For Zr2Al2O7 (C2/m), the aim is a lattice parameter a of 7.5090 Å within 0.0040 Å. The pressure is varied, and each setting is calculated with PET-OMat-S+D3(BJ) in UPET. We were able to run the calculations at 0, 4, 8 and 12 GPa, and at no other settings.

We begin at 0 GPa, which yields 7.5639 Å. With the value too high, the choice of the next setting follows from the fact that pressure usually shortens the lattice parameters. Accordingly, 8 GPa is tried next, and it yields 7.5109 Å. The run at 8 GPa gives 7.5109 Å, which meets the target of 7.5090 Å. In total, two runs were needed.